# Searching crystals of space group I4_1md that contain oxygen for a chosen net spin moment per atom

The question is which of 8 crystals of space group I4_1md that contain oxygen reaches a net spin moment per atom of 0.329 μB, to within 0.010 μB. Each candidate is calculated separately with PBE, using VASP. Earlier calculations give the mean nearest-neighbour distance of each candidate, as listed below.

| candidate | mean nearest-neighbour distance (Å) |
|---|---|
| TiNbO4 | 2.0019 |
| HfVO4 | 1.9526 |
| FeSbO4 | 1.9363 |
| TiTaO4 | 2.0025 |
| VSnO4 | 1.9611 |
| TaVO4 | 1.9850 |
| NbVO4 | 1.9659 |
| VCrO4 | 1.8737 |

Among crystals of space group I4_1md that contain oxygen, a larger mean nearest-neighbour distance mostly goes with a smaller net spin moment per atom, as earlier results show. We use this to choose among the candidates.

The first calculation is for VCrO4 and gives 0.500 μB. The value exceeds the target, so a crystal with a larger mean nearest-neighbour distance comes next. For FeSbO4, with 1.9363 Å, the result is 0.498 μB. The result is above the target. The next choice is a crystal with a larger mean nearest-neighbour distance: TaVO4, at 1.9850 Å. It gives 0.333 μB. No further crystals need to be checked, because this result is within the tolerance. This crystal is the one that was looked for.